It is asked which of 12 crystals that contain mercury has a formation energy of -0.37 eV/atom, within 0.05 eV/atom. The formation energy is calculated with r2SCAN in the unnamed plane-wave code for one candidate at a time. The table below lists the known mean atomic mass of each candidate.

| candidate | structure | mean atomic mass (u) |
|---|---|---|
| HgSn5Se6 | C2/m | 105.7 |
| CdHgSnSe3 | P3m1 | 111.4 |
| TlAgHg2Te4 | I-42m | 153.0 |
| Zn2CdHgS4 | P3m1 | 71.5 |
| CdHg3Te4 | P-43m | 153.1 |
| In2HgS4 | spinel | 79.8 |
| MgCd3HgSe5 | Cm | 95.7 |
| CdHgS2 | R3m | 94.3 |
| ZnHgTeS | P-4m2 | 106.4 |
| Zn2HgTe3 | P1 | 119.0 |
| Cs2HgGeCl6 | Amm2 | 75.2 |
| SrHgBr3 | R3c | 105.6 |

The choice is guided by a trend seen in earlier results for crystals that contain mercury: among them, a higher mean atomic mass mostly goes with a higher formation energy. The calculation is first performed for Zn2HgTe3, yielding a formation energy of -0.30 eV/atom. The value is too high. The next candidate is therefore ZnHgTeS, whose mean atomic mass is lower, at 106.4 u, and for which -0.43 eV/atom is obtained. A linear estimate from the last two results puts the target at a mean atomic mass of about 112.2 u. The closest remaining candidate is CdHgSnSe3 (111.4 u), for which -0.37 eV/atom is obtained. The result lies within the tolerance of the target, so this is the crystal that was looked for, and the search is concluded after three runs.